Tuning the mean nearest-neighbour distance of Sr3CdSiGe4 (Cm) through the share of Sr replaced by Ba

At what share of Sr replaced by Ba does the mean nearest-neighbour distance of Sr3CdSiGe4 (Cm) come to 2.8092 Å, within a tolerance of 0.0030 Å? This is settled by calculations at the PBEsol level in VASP. Calculations are, however, available only at 0, 33.3, 66.7 and 100 %, so the answer must be drawn from these settings alone.

At 100 %, the calculation yields 2.8191 Å.

33.3 % is taken next, because the first run, made at the outermost setting, returned a value that was too high and so left only one direction open. The value at 33.3 % is 2.7792 Å.

The target lies between the results at 33.3 % and 100 %, so the next run is at 66.7 %, between the two. It gives 2.8096 Å.

This agrees with the target of 2.8092 Å to within the tolerance, and the search ends after three runs.